Which of 14 point defects in crystals that contain germanium has a substitution energy of -0.470 eV, within a tolerance of 0.060 eV? To answer this, the substitution energy of individual candidates is calculated in turn with PET-OMAD-S in UPET 0.3.1. Previous calculations have established the change in volume per atom of each candidate. The table below presents these values.

```
candidate,crystal structure,defect,change in volume (%)
LaIrGe3,I4mm,"In-doped, cell of 25 atoms",1.597
CaAu2Ge2,I4/mmm,"Al-doped, cell of 25 atoms",-0.178
Cu3Ge,P-6m2,"Al-doped, cell of 36 atoms",-0.703
Si3Ge2C,P3m1,"B-doped, cell of 24 atoms",-4.026
IrGe4,P3_121,"Pt-doped, cell of 30 atoms",0.448
Pt2SiGe,Pmn2_1,"Ga-doped, cell of 32 atoms",-0.240
Si9Ge,Cm,"P-doped, cell of 30 atoms",-0.561
CdGeP2,I-42d,"Au-doped, cell of 32 atoms",-1.164
Si2GeN4,R3m,"Al-doped, cell of 28 atoms",0.244
Si3Ge3N8,R-3m,"In-doped, cell of 28 atoms",4.845
Si5Ge9,R3m,"In-doped, cell of 42 atoms",1.367
WSiGe,Cm,"Al-doped, cell of 45 atoms",-0.082
Si6GeC5,Cm,"N-doped, cell of 24 atoms",-0.142
Si4Ge5Sn,R3m,"Sb-doped, cell of 30 atoms",2.377
```

As earlier results for point defects in crystals that contain germanium show, those with a larger change in volume per atom mostly have a higher substitution energy as well, and this relationship informs the order in which candidates are examined. The search begins with Pt-doped IrGe4, for which the calculation gives 0.071 eV. Since the result exceeds the target, the next candidate is chosen with a smaller change in volume per atom. This is Al-doped CaAu2Ge2, with a change in volume per atom of -0.178 %, and its calculation yields -0.384 eV. A straight line through the last two results places the target at a change in volume per atom of about -0.296 %. Of the remaining candidates, Ga-doped Pt2SiGe comes nearest, with -0.240 %, and it gives -0.465 eV. This crystal is therefore the one that was sought, and the search ends after three runs.